Calculations with PBE, run in VASP, are used to find the biaxial strain in the (001) plane at which TiSiO4 (Cmmm) has a maximum zone-centre phonon frequency without LO shift of 792.19 cm⁻¹ to within 4.00 cm⁻¹. Calculations are restricted to -2, -1, 0, +1 and +2 %, with no values in between.

A first run at 0 % yields 826.56 cm⁻¹. As the value is too high and the direction is not yet known, the next run is at -1 %. It yields 845.85 cm⁻¹.

A linear estimate from the last two runs puts the target near +1.8 %. The closest setting available, +2 %, gives 791.68 cm⁻¹. This is within the tolerance, so the search ends.